The goal: among 10 crystals that contain magnesium, find a mean nearest-neighbour distance of 2.5405 Å. Within 0.0300 Å is fine. The mean nearest-neighbour distance comes from PBEsol, run in VASP 6.6.1, candidate by candidate. Here's the mean atomic mass of each candidate. That part is known already.

\begin{tabular}{lrr}
\hline
candidate & structure & mean atomic mass (u) \\
\hline
MgCd5SeS5 & P3m1 & 68.8 \\
Mg2SbCl & R3m & 51.5 \\
Mg5Cd2Se7 & Immm & 64.2 \\
CaMg2BiAs & P3m1 & 74.5 \\
Mg2SiSnO6 & R3 & 29.1 \\
MgCu4O5 & P6\_3mc & 35.8 \\
MgZn2SnO4 & P3m1 & 42.2 \\
Mg3ZnTe2Se2 & Cmmm & 68.9 \\
MgCrO3 & cubic perovskite & 24.9 \\
MgSi2 & CdI2 type & 26.8 \\
\hline
\end{tabular}

In crystals that contain magnesium, earlier results link the two. A higher mean atomic mass mostly means a larger mean nearest-neighbour distance. We let that steer the choice.

Start with MgCu4O5. It comes out at 1.9252 Å.

The value is too low, so we move to a higher mean atomic mass. We take MgCd5SeS5 (68.8 u) and get 2.5161 Å.

That is close enough to 2.5405 Å. We are done after two runs.